Finding the biaxial strain in the (0001) plane at which MgZnO2 (R-3m) reaches a target density

At which biaxial strain in the (0001) plane does the density of MgZnO2 (R-3m) come to 5.37 g/cm³, within 0.01 g/cm³? This was determined from PBE+D3(BJ) calculations in Quantum ESPRESSO. Only the settings -1.5, -1, -0.5 and 0 % are accessible in the present set of runs.

At 0 %, the initial calculation yields 5.25 g/cm³. At this stage the result was too low. It is known that stretching a crystal usually lowers its density, so -1 % was chosen next, giving 5.33 g/cm³. Linear estimation from the last two results places the target near -1.50 %, so we ran -1.5 %, which yields 5.37 g/cm³. This lies within the tolerance, and the search for 5.37 g/cm³ ended after three runs.